## Search over pressure for a chosen minimum direct gap of TaNb2AsO10 (Pm)

This search looks for the pressure at which the minimum direct gap of TaNb2AsO10 (Pm) hits 0.730 eV to within 0.010 eV, using PBEsol as implemented in GPAW 26.7.0. We did not relax the structures again here. They come from an earlier relaxation with r2SCAN. Runs are possible only at 0, 4, 8, 12 and 16 GPa.

We start at 0 GPa and get 0.691 eV. The first run sat at one end of the available range and came out too low, so only settings on one side remain. The next run uses 4 GPa and gives 0.724 eV. This is close enough to the target of 0.730 eV, and the search stops after two runs.